Target ionisation energy among films with (110) faces

The aim was to find which of 14 films with (110) faces had an ionisation energy of 6.4 eV, within 0.1 eV. The ionisation energy was calculated for one candidate at a time with PBE in VASP.

For each candidate the mean nearest-neighbour distance was known from earlier calculations, as listed in the following table.

| candidate | crystal structure | film | mean nearest-neighbour distance (Å) |
|---|---|---|---|
| In3As2P(110) | – | 13 Å, P at the surface | 2.62 |
| Cd5Te3S2(110) | – | 12 Å, S at the surface | 2.68 |
| Si4SeO7(110) | – | 12 Å, Se at the surface | 1.83 |
| Lu2Si2O7(110) | C2/m | 10.6 Å | 1.74 |
| LiAgF2(110) | Pmn2_1 | 8.5 Å | 1.93 |
| MgSnP2(110) | I-42d | 8.4 Å | 2.50 |
| PbTe(110) | rock salt | 18.6 Å | 3.12 |
| ZrCoSb(110) | half-Heusler | 10.8 Å | 2.55 |
| InCuSe2(110) | I-42d | 4.2 Å | 2.46 |
| Na2Se(110) | antifluorite | 14.5 Å | 2.92 |
| MgSe(110) | rock salt | 3.9 Å | 2.52 |
| PbSe(110) | rock salt | 8.7 Å | 2.88 |
| CuInS2(110) | I-42d | 5.9 Å | 2.31 |
| MgZnO2(110) | P4/mmm | 8.6 Å | 2.13 |

The candidates were ordered using earlier results for films with (110) faces: in those, a larger mean nearest-neighbour distance mostly meant a lower ionisation energy.

PbTe(110) came first and gave an ionisation energy of 4.8 eV. Since the value fell short of the target, CuInS2(110), with its smaller mean nearest-neighbour distance of 2.31 Å, was taken next, giving 5.2 eV. Too low, so the search moved to a smaller mean nearest-neighbour distance, choosing Lu2Si2O7(110) at 1.74 Å. It gave 6.6 eV. A straight line through the last two results put the target at a mean nearest-neighbour distance of about 1.82 Å. Of the candidates left, Si4SeO7(110) came nearest, at 1.83 Å, and gave 6.6 eV. This was too high, so a crystal with a larger mean nearest-neighbour distance came next: LiAgF2(110), whose mean nearest-neighbour distance was 1.93 Å. It gave 6.5 eV. This was the crystal that was sought, and the search stopped after five runs.